### Finding a crystal with a given surface energy among films with (0001) faces that contain molybdenum

Which of 10 films with (0001) faces that contain molybdenum has a surface energy of 3.106 J/m², within 0.100 J/m²? I calculate the surface energy with PBEsol in GPAW 26.7.0, one candidate at a time.

For each candidate, the mean nearest-neighbour distance from earlier calculations is:

| candidate | crystal structure | film | mean nearest-neighbour distance (Å) |
|---|---|---|---|
| MoSi2(0001) | P6_222 | 8.8 Å | 2.49 |
| NaMo3Se3(0001) | P6_3/m | 6.7 Å | 2.61 |
| InMo3Te3(0001) | P6_3/m | 11.4 Å | 2.77 |
| RbMo3Te3(0001) | P6_3/m | 4.6 Å | 2.77 |
| MoSn2(0001) | P6_222 | 9.9 Å | 2.76 |
| W4Mo(0001) | R-3m | 4.6 Å | 2.48 |
| Nb2WMo2(0001) | R-3m | 9.2 Å | 2.62 |
| WMo2(0001) | CdI2 type | 8.2 Å | 2.57 |
| Mo3Sn(0001) | P6_3/mmc | 9.3 Å | 2.66 |
| NbMo3(0001) | R-3m | 3.7 Å | 2.45 |

The choice follows what earlier results show for films with (0001) faces that contain molybdenum, namely that the surface energy tends to fall as the mean nearest-neighbour distance rises.

My first run is for MoSi2(0001), and the result is 2.289 J/m². That is too low, so I take a crystal with a smaller mean nearest-neighbour distance next: NbMo3(0001), whose mean nearest-neighbour distance is 2.45 Å. It gives 3.141 J/m². This crystal meets the target, and I end the search.